The search covers 15 crystals of space group R-3, looking for a formation energy of −1.97 eV/atom give or take 0.08 eV/atom. Each candidate is calculated in turn, with r2SCAN in GPAW 26.7.0.

The volume per atom of every candidate is already known from earlier calculations. The values are these.

```
candidate,volume per atom (Å³)
In6WO12,12.309
ZnCdC2O6,10.343
MgSnB2O6,9.570
Pd3PtAs8,18.210
AlInO3,10.544
MgNi4S6,14.711
SrSnB2O6,11.907
ZnSnO3,11.360
MnSnO3,12.069
PdPt3As8,18.122
CoSnO3,11.334
CaZnC2O6,10.712
CuSnO3,11.270
TlMo6Te8,26.133
LuScB2S6,20.037
```

Earlier results suggest a rule for crystals of space group R-3. Those with a larger volume per atom mostly show a higher formation energy, and the next candidate is picked accordingly. For Pd3PtAs8, the first candidate, the formation energy is −0.41 eV/atom. That is too high, so next comes a crystal with a smaller volume per atom: MgSnB2O6, at 9.570 Å³. It gives −2.52 eV/atom. On a linear estimate the target needs a volume per atom of about 11.822 Å³. Among the remaining candidates, SrSnB2O6 is closest at 11.907 Å³. Its result is −2.62 eV/atom. For SrSnB2O6, the result moved away from the target rather than towards it. Volume per atom is therefore not the whole story. The search continues. Since the value is too low, MgNi4S6 is chosen for its larger volume per atom of 14.711 Å³. Its result is −0.53 eV/atom. Linear estimate from the last two results: a volume per atom of about 12.779 Å³. The closest remaining candidate is In6WO12, at 12.309 Å³. It gives −1.94 eV/atom. Having found the crystal that meets the target, the search stops after five runs.